**Al3GaAs2P2 (Pm): search over strain along [010] under uniaxial stress for a target minimum direct gap**

Goal: a minimum direct gap of 1.93 eV (within 0.02 eV) for Al3GaAs2P2 (Pm), to be reached by adjusting the strain along [010] under uniaxial stress. All runs used HSE06@PBE in GPAW. Structures used here came from an earlier relaxation with r2SCAN. Settings available for the runs: -4.5, -3, -1.5 and 0 %. Nothing in between could be run.

A first calculation at -4.5 % gave 1.75 eV.

The first run had used a setting at one end of the range, and its result was too low. Only settings on one side were left, so -1.5 % came next. It gave 2.05 eV.

A straight line through the last two runs reached the target at about -2.7 %. The nearest available setting was -3 %, which gave 1.92 eV.

The result lay within the tolerance, so the search stopped there.